# Screening crystals of the CsCl type for a given transverse speed of sound

This search runs through 10 crystals of the CsCl type one at a time, calculating the transverse speed of sound with LDA in Quantum ESPRESSO 7.5, until one gives 1.307 km/s within 0.050 km/s.

Known values of the mean nearest-neighbour distance, from previous calculations, for all candidates:

```
candidate  mean nearest-neighbour distance (Å)
LiPb                                    2.9912
AlRh                                    2.5553
TiTc                                    2.6345
AlIr                                    2.5727
KCl                                     3.1406
AlCo                                    2.4198
TiRe                                    2.6490
AlPd                                    2.6133
VMo                                     2.6083
LiMg                                    2.9052
```

Earlier results for crystals of the CsCl type show that those with a larger mean nearest-neighbour distance mostly have a lower transverse speed of sound. This guides the choice of candidates. The first candidate is TiRe. Its transverse speed of sound comes out as 2.607 km/s. Above target, so the next candidate is LiPb, with a larger mean nearest-neighbour distance of 2.9912 Å. It gives 1.277 km/s. The search ends with this crystal.